This search seeks the biaxial strain in the (100) plane for which the volume per atom of ZrHfCl8 (P-1) equals 26.858 Å³ within 0.040 Å³. All runs are PBE+D3(BJ) calculations in VASP 6.6.1. Only the settings -3.6, -2.4, -1.2 and 0 % are available for calculation.

The first run, at 0 %, gives 27.416 Å³. The search has so far given a value that is too high. We used the fact that stretching a crystal usually gives it more volume to choose the next setting. That setting is -1.2 %. The result is 27.131 Å³. Drawing a straight line through the last two runs gives about -2.3 %. At -2.4 %, the nearest available setting, the result is 26.864 Å³. The deviation from 26.858 Å³ is within the tolerance. In total, the search took three runs.